### Determination of the share of P replaced by N at which AlGa4P5 (Imm2) attains a specified volume per atom

For AlGa4P5 (Imm2), the share of P replaced by N is to be found at which the volume per atom equals 20.820 Å³ within 0.500 Å³. Runs are made with PBE in Quantum ESPRESSO. Runs are limited to the following settings: 0, 20, 60, 80 and 100 %.

At 20 %, a value of 18.760 Å³ is obtained. Too low a value is obtained, and with one run alone the direction cannot be judged. A second run at 0 % gives 20.843 Å³. The result agrees with the target, 20.820 Å³, to within the tolerance. The search is therefore stopped. Interpolating between the runs, a value of exactly 20.820 Å³ is expected at about 0.2 %.